### Band gap of BaSrTi2O6 (P4/mmm) as a function of biaxial strain in the (110) plane

We search for the biaxial strain in the (110) plane that brings the band gap of BaSrTi2O6 (P4/mmm) to 1.55 eV ± 0.01 eV, using LDA in SIESTA 5.4.2. The geometries come from a prior relaxation with PBEsol. Only 0, +1.2, +2.4 and +3.6 % can be used as settings for the runs.

The search begins at 0 %, with a result of 1.72 eV. Too high a value from the first run, made at the outermost setting, leaves one side to search. Running +2.4 % next yields 1.60 eV. A straight line through the two latest results crosses the target at roughly +3.4 %. With +3.6 % as the nearest available setting, the run gives 1.55 eV. The tolerance is met, and the search concludes.

Table of all runs in chronological order:

```
strain (%)  band gap (eV)
0                    1.72
2.4                  1.60
3.6                  1.55
```